Question: at what biaxial strain in the (001) plane is the volume per atom of Si3Ge3N8 (Pm) equal to 11.19 Å³, within 0.02 Å³? Method: PBEsol calculations with CP2K. The choice is limited to -3, -2, -1 and 0 %, the only settings at which runs can be made.

We start at 0 % and get 11.63 Å³.
Because stretching a crystal usually gives it more volume, a value that is too high points to −1 %. That run gives 11.48 Å³.
A straight line through the last two runs reaches the target at about −2.9 %. The nearest available setting is −3 %, which gives 11.18 Å³.
This meets the target within the tolerance, and the search ends.